We look for the shear strain between [001] and [110] that gives NiSi2 (fluorite) a Fermi velocity of 6.74 ×10⁵ m/s, to within 0.01 ×10⁵ m/s, using revPBE in Quantum ESPRESSO 7.5. We take structures that were relaxed beforehand with PBE, not with the method of these calculations. The only settings we can calculate are 0, +0.75, +1.5 and +2.25 %.

We begin with 0 %, which yields 6.91 ×10⁵ m/s. The value from the first run, at an end of the range, is too high. The search therefore continues on the remaining side with +1.5 %, and the result is 6.81 ×10⁵ m/s. The linear estimate from the last two runs points to +2.55 %. We run at +2.25 %, the closest setting we have, and get 6.75 ×10⁵ m/s. That lies close enough to 6.74 ×10⁵ m/s, and the search ends after three runs.